The task is to find which of 14 crystals of three elements has a mean nearest-neighbour distance of 2.61 Å, within 0.03 Å. Single-candidate runs with MACE-MPA-0 in MACE are used.

Candidates and their known mean atomic mass:

```
candidate           mean atomic mass (u)
GaInN2 (P4/mmm)                       53
GdMn2Sb2 (P-3m1)                     102
ZrNi2Sb (P6_3/mmc)                    83
TaAlIr2 (P4/mmm)                     148
MgSnSb2 (Ima2)                        97
Sc2InN3 (P-3m1)                       41
CaNi3C (Pm-3m)                        46
GeSn2Te3 (P-3m1)                     115
SrIn2P2 (P6_3/mmc)                    76
HgSiO3 (C2/m)                         55
Sn4SeS7 (R3m)                         65
InAlN2 (R-3m)                         42
TiCuSb (P6_3/mmc)                     78
Al2CoRu (I4mm)                        53
```

The selection uses a trend seen in earlier results for crystals of three elements: a higher mean atomic mass mostly comes with a larger mean nearest-neighbour distance. SrIn2P2 is taken first. Result: 2.75 Å. The result is too high. Sn4SeS7, with a lower mean atomic mass of 65 u, follows and gives 2.61 Å. This is within the tolerance of the target, so this crystal is the one sought.